### Tuning the mean nearest-neighbour distance of CdS (wurtzite) by strain along [0001] under uniaxial stress

The strain along [0001] under uniaxial stress is sought at which the mean nearest-neighbour distance of CdS (wurtzite) comes to 2.5200 Å, within 0.0005 Å. The mean nearest-neighbour distance is calculated with PET-OMAD-S in UPET 0.3.1. Runs can be made only at -2.4, -1.2, 0, +1.2 and +2.4 %.

Starting at +1.2 %: 2.5253 Å. Result so far: too high. Known relation: stretching a crystal usually moves its atoms apart. Next setting accordingly: −1.2 %. Value: 2.5202 Å. That meets the target of 2.5200 Å within the tolerance, so no further run is needed.